# Volume per atom of TiTa2NbSi8 (C222) as a function of biaxial strain in the (010) plane

PET-OMat-S calculations with UPET 0.3.1 locate the biaxial strain in the (010) plane giving TiTa2NbSi8 (C222) a volume per atom of 13.90 Å³ (tolerance 0.04 Å³). The accessible settings are restricted to -3.6, -2.4, -1.2 and 0 %.

We begin at 0 % and obtain 14.61 Å³. Because stretching a crystal usually gives it more volume, a value that is too high points to -2.4 %. It gives 14.12 Å³. The last two results, joined by a straight line, meet the target near -3.5 %. At -3.6 %, the closest available setting, the value is 13.90 Å³. This is within tolerance of the target, and no further runs are needed.